# Finding a crystal with a chosen band gap among crystals that contain oxygen

This section searches 12 crystals that contain oxygen for one with a band gap of 3.136 eV. A deviation of 0.100 eV is allowed. Each candidate is calculated separately with HSE06@PBE in GPAW. The structures used here come from an earlier relaxation with PBEsol.

For all candidates, the mean atomic mass is already available. The following table lists it.

| candidate | mean atomic mass (u) |
|---|---|
| RbNaSeO4 (P-3m1) | 35.92 |
| CaZr2SnO6 (P4/mmm) | 43.72 |
| Nb2Sn2Pb4O13 (Imm2) | 69.52 |
| ZrHfGeSnO8 (Pmmm) | 49.09 |
| SnCO4 (C2/m) | 32.45 |
| Al2O3 (R3m) | 20.39 |
| BaCaZr2O6 (Cmmm) | 45.59 |
| Y2Ge2O7 (Fd-3m) | 39.55 |
| Si3GeO8 (Pmmm) | 23.74 |
| MgZnSiGeO6 (R3) | 28.64 |
| Hf3Si2GeSn2O16 (Pmm2) | 48.24 |
| BaGaBCl2O3 (P6_3/m) | 42.09 |

We use a trend to guide the search. For crystals that contain oxygen, earlier results link a higher mean atomic mass to a smaller band gap in most cases.

I started with Y2Ge2O7. The calculation gives 5.106 eV.

Since the value is too high, the search moves to a higher mean atomic mass. The next candidate is Nb2Sn2Pb4O13, with 69.52 u. It gives 2.463 eV.

This result is too low. So the next candidate should have a lower mean atomic mass. I chose ZrHfGeSnO8, with a mean atomic mass of 49.09 u. It gives 3.116 eV.

This crystal meets the target. No further candidates need to be checked.